## Crystals of four elements: identification of a crystal with a specified density

Task: among 10 crystals of four elements, find one with a density of 4.3 g/cm³ ± 0.1 g/cm³. Candidates are calculated one by one with rev-vdW-DF2 in VASP.

The candidates are listed with their known mean atomic masses:

\begin{tabular}{lrr}
\hline
candidate & structure & mean atomic mass (u) \\
\hline
FeNiSeS & Pmm2 & 56.4 \\
ZrSn3Se4S4 & P3m1 & 74.3 \\
K2CdBr2F2 & P4/mmm & 55.5 \\
MoSn2Se4S2 & P-3m1 & 79.3 \\
Ga2B2PN3 & P-6m2 & 29.3 \\
ZrMo3Te3Se5 & P3m1 & 96.4 \\
Ge2BiSb3Te8 & R3m & 124.3 \\
CrGaS2Br2 & Pmm2 & 57.6 \\
VMoTe3Se & P-3m1 & 101.4 \\
Bi3SbTe4Se2 & Pm & 141.7 \\
\hline
\end{tabular}

Among crystals of four elements, earlier results indicate that a higher mean atomic mass mostly goes with a higher density. The choice of candidates was guided by this.

For K2CdBr2F2, taken first, the density is found to be 3.4 g/cm³. Since the result is too low, ZrSn3Se4S4 follows, its mean atomic mass being higher at 74.3 u. It gives 5.0 g/cm³. A straight line through the last two results puts the target at a mean atomic mass of about 66.1 u. Of those left, CrGaS2Br2 comes nearest (57.6 u) and gives 4.2 g/cm³. This result meets the target of 4.3 g/cm³, so the crystal sought has been found, after three runs.